The question was which of these 12 films that contain chlorine has an ionisation energy of 7.2 eV, give or take 0.1 eV. I ran the candidates one by one with HSE06@PBE in GPAW. The structures were relaxed first, with PBEsol. These calculations used them as they were.

These are the band gaps from earlier calculations, one per candidate.

```
candidate         crystal structure                               film  band gap (eV)
Sr2MgH5Cl(10-10)                  –             9 Å, Cl at the surface           3.32
K2BrCl(11-20)                  R-3m                              4.5 Å           5.39
NaCl(001)                 rock salt                             14.0 Å           6.38
Cs5RbCl6(10-10)               P-3m1                              8.4 Å           4.66
CsRbCl2(10-10)                P-3m1                             12.0 Å           5.80
Cd4SbPCl2(11-20)                  –             9 Å, Sb at the surface           1.46
Si2Ge2Cl(010)                     –  13 Å, H-capped, Cl at the surface           0.91
RbK2Cl3(110)                 I4/mmm                              6.3 Å           6.10
Na2MgCl4(100)                  Pbam                              6.9 Å           5.31
Mg3H2Cl4(100)                I4/mmm                             14.6 Å           5.22
Na2HCl(11-20)                  R-3m                              3.7 Å           4.44
Na3Ag2Cl5(001)                    –            14 Å, Ag at the surface           3.20
```

I chose by band gap. In earlier results for films that contain chlorine, crystals with a larger band gap mostly have a higher ionisation energy.

I started with Na3Ag2Cl5(001), which gave 6.9 eV. The result was below the target. So I went to a larger band gap and chose Sr2MgH5Cl(10-10) (3.32 eV). That gave 4.7 eV. The rule of thumb failed for Sr2MgH5Cl(10-10). Its result moved away from the target, so band gap doesn't decide everything. The search went on. Since the result falls short of the target, the next candidate has a larger band gap. I took NaCl(001) (6.38 eV) and obtained 7.7 eV. From the last two results, a linear estimate suggests a band gap of about 5.87 eV. So I ran CsRbCl2(10-10), whose band gap of 5.80 eV is closest. That gave 7.3 eV. CsRbCl2(10-10) hits the target at 7.3 eV, after four runs.